The goal is the biaxial strain in the (0001) plane that brings the volume per atom of CrGaO3 (R32) to 9.818 Å³, within 0.010 Å³. We calculate with PBEsol in VASP 6.6.1. For this question, the data set offers runs at 0, +0.75, +1.5 and +2.25 % and nowhere else.

We start at 0 % and obtain 9.613 Å³. The value so far is too low. Since stretching a crystal usually gives it more volume, the search moves to +1.5 %, which gives 9.753 Å³. From a linear estimate through the last two points, the target lies near +2.20 %. We take +2.25 %, the nearest setting, and get 9.824 Å³. This lies within the tolerance, so the search stops.